Using GPAW with revPBE+D3, runs at several settings were made to find the strain along [001] under uniaxial stress at which the band gap of GaN (zinc blende) is 1.476 eV, within 0.005 eV. Only the settings 0, +0.8, +1.6 and +2.4 % were available for the runs.

Starting at +1.6 %, the calculation returns 1.509 eV. Because the value is too high and the direction is not yet known, the next run was made at +0.8 %, and it gives 1.542 eV. A linear estimate from the last two runs puts the target near +2.40 %, so I chose the nearest available setting, +2.4 %, where the result is 1.473 eV. Finally, +2.4 % gives 1.473 eV, meeting the target of 1.476 eV after three runs.